The substitution energy of zinc-doped crystals and a search for a chosen value

In this part I wanted to find out which of 12 zinc-doped crystals has a substitution energy of 0.792 eV, within 0.100 eV. I calculated the substitution energy for one candidate at a time with PET-OMat-S+D3(BJ) in UPET.

The table below lists the distance to the site's neighbours of each candidate, taken from earlier calculations.

```
candidate,crystal structure,defect,mean distance to neighbours (Å)
Ga3InTe4,P3m1,"Zn-doped, cell of 32 atoms",2.6405
Li7TaO6,R3,"Zn-doped, cell of 28 atoms",2.0077
MoS2,P6_3/mmc,"Zn-doped, cell of 54 atoms",2.4664
AlGaIn2SbAs3,Pm,"Zn-doped, cell of 32 atoms",2.4975
Cu3AgI4,P-43m,"Zn-doped, cell of 32 atoms",2.6466
BiSb3Te3Se3,R3m,"Zn-doped, cell of 30 atoms",2.8504
InSe,R3m,"Zn-doped, cell of 28 atoms",2.7667
GaAgO2,Pna2_1,"Zn-doped, cell of 32 atoms",1.9649
Mg3Te2Se,Imm2,"Zn-doped, cell of 30 atoms",2.6104
Ag3Br2Cl,P-3m1,"Zn-doped, cell of 24 atoms",2.6160
Al3InO6,R3,"Zn-doped, cell of 40 atoms",2.1771
RbLi2H3,P-3m1,"Zn-doped, cell of 24 atoms",2.1352
```

My choice was guided by a trend in earlier results for zinc-doped crystals: those with a larger distance to the site's neighbours mostly have a lower substitution energy.

I started with Zn-doped Ag3Br2Cl, which gave 0.070 eV.

Since the result was below the target, I moved to a smaller distance to the site's neighbours and tried Zn-doped MoS2 (2.4664 Å), which gave 4.458 eV.

A linear estimate from the last two results pointed to a distance to the site's neighbours of about 2.5914 Å. I picked Zn-doped Mg3Te2Se, with 2.6104 Å, as the closest remaining crystal and obtained 0.978 eV.

In the end, the search gave no crystal in the range I needed. My results and the search rule placed the wanted distance to the site's neighbours between 2.6104 Å and 2.6160 Å, and none of the candidates still open to me has a value there. The nearest result I obtained belongs to Zn-doped Mg3Te2Se, with 0.978 eV.